We looked for the thickness of a film with (11-20) faces at which the minimum direct gap of AlBP2 (P3m1) comes to 1.280 eV, allowing a tolerance of 0.020 eV. Each run used PBE in CP2K. The geometries used here come from an earlier relaxation with PBEsol, not with the method that produced the tabulated values. Calculations are available only at the following settings: 3.5, 7, 10.5 and 13.9 Å.

Starting from 13.9 Å, the first result is 0.777 eV. The first run sat at one end of the available settings and its value came out too low. That leaves only the settings on one side, so the next run uses 10.5 Å, which gives 1.027 eV. The last step went the right way but not far enough, so the next run is at 7 Å, further on. It gives 1.229 eV. The direction was right, but the step fell short. The next run, at 3.5 Å, gives 1.273 eV. That is close enough to the target of 1.280 eV, and the search ends.